Out of 13 crystals of space group C2/m, which one has a maximum zone-centre phonon frequency without LO shift of 439 cm⁻¹, within 6 cm⁻¹? We calculate maximum zone-centre phonon frequency without LO shift one candidate at a time with MEAM in LAMMPS 22 Jul 2025. The table below collects the bulk modulus of the candidates, as found in earlier calculations.

| candidate | bulk modulus (GPa) |
|---|---|
| Fe2Co2Ni | 227.1 |
| Al6Co | 100.6 |
| FeCo3 | 208.0 |
| MnFe2Co2 | 190.1 |
| Ni2Cu3 | 160.5 |
| Ni4Pd | 187.2 |
| Ni2Cu5 | 155.2 |
| Cu6Pt | 153.5 |
| FeNi4 | 182.0 |
| Fe5Co2 | 192.3 |
| CoCu4 | 156.8 |
| Ni5Pt | 200.6 |
| Cu5Pt | 154.9 |

So to pick the next candidate, we lean on what earlier results show for crystals of space group C2/m: those with a higher bulk modulus mostly have a higher maximum zone-centre phonon frequency without LO shift. The first candidate is Ni4Pd, which gives 269 cm⁻¹. Since the result is below the target, we pick Fe2Co2Ni with its higher bulk modulus of 227.1 GPa. That gives 437 cm⁻¹. This crystal fits, and the search ends after two runs.